Out of 10 crystals that contain nitrogen, the aim was to find one with a band gap of 3.33 eV, allowing 0.20 eV. Candidates were calculated one after another with PBE+D4 in the unnamed plane-wave code. For every candidate, the mean atomic mass had been known beforehand. The table below gave it.

| candidate | mean atomic mass (u) |
|---|---|
| BN (zinc blende) | 12.4 |
| Ge3N4 (Fd-3m) | 39.1 |
| Lu2BiN2 (I4/mmm) | 117.4 |
| VN (rock salt) | 32.5 |
| BN (P6_3/mmc) | 12.4 |
| AlN (zinc blende) | 20.5 |
| BN (rock salt) | 12.4 |
| BN (wurtzite) | 12.4 |
| Ca2ZnN2 (I4/mmm) | 34.7 |
| Ge3N4 (P6_3/m) | 39.1 |

Earlier data on crystals that contain nitrogen showed a higher mean atomic mass mostly paired with a smaller band gap. The next candidate was chosen with this in mind.

Starting with BN (P6_3/mmc), we found a band gap of 4.25 eV.

Since the last result was too high, a candidate with a higher mean atomic mass was taken. For VN (32.5 u), 0.00 eV was obtained.

According to a straight line through the two latest points, the target corresponded to a mean atomic mass near 16.8 u. We chose AlN, whose mean atomic mass of 20.5 u came closest, and obtained 3.33 eV.

The value was close enough to 3.33 eV, and the search stopped with this crystal.